### Search among crystals of space group Pm that contain selenium for a target band gap

A band gap of 2.753 eV, within 0.060 eV, is the target of this search among 9 crystals of space group Pm that contain selenium. For each candidate, the band gap is obtained from a separate PBE0@PBE calculation in GPAW 26.7.0. Prior to these calculations, all structures were relaxed with PBEsol.

The candidates are listed below together with their mean atomic mass, which is known beforehand.

| candidate | mean atomic mass (u) |
|---|---|
| Na2Sb2TeSe3 | 82 |
| MgZn8CdSe10 | 72 |
| TaBiSe2O2 | 97 |
| MgZn3Se4 | 67 |
| GaTlTeSe | 120 |
| Cd4SeS3 | 78 |
| CdPbSe2O6 | 57 |
| TaPSe2O2 | 67 |
| La8Se3S3N4 | 83 |

Candidates are selected using a trend found in earlier results for crystals of space group Pm that contain selenium: those with a higher mean atomic mass mostly have a smaller band gap.

The search starts with MgZn3Se4, which gives 3.305 eV. This result is above the target, so a crystal with a higher mean atomic mass is taken next: Na2Sb2TeSe3, whose mean atomic mass is 82 u. It gives 1.783 eV. Drawing a straight line through the last two points, the target should sit near a mean atomic mass of 72 u. MgZn8CdSe10 is nearest among those left, with 72 u, and comes out at 3.015 eV. From the last two results, a linear estimate points to a mean atomic mass of roughly 74 u. Among those left, Cd4SeS3 is closest with 78 u. It returns 2.625 eV. The search was ended at this stage. According to the guiding rule and the values computed so far, a mean atomic mass between 72 u and 78 u would be required. None of the untried candidates has a mean atomic mass in that range. The closest value, 2.625 eV, was obtained for Cd4SeS3.